K2Se (antifluorite): vary biaxial strain in the (001) plane until the density is 2.316 g/cm³ (tolerance 0.005 g/cm³). Calculated with PBE using SIESTA 5.4.2. Runs are available only at -1.6, -0.8, 0, +0.8 and +1.6 %.

First run at 0 % gives 2.292 g/cm³.

Because stretching a crystal usually lowers its density, a value that is too low calls for a step toward -0.8 %. Run at -0.8 %: 2.316 g/cm³.

The result is close enough to 2.316 g/cm³. Search ends.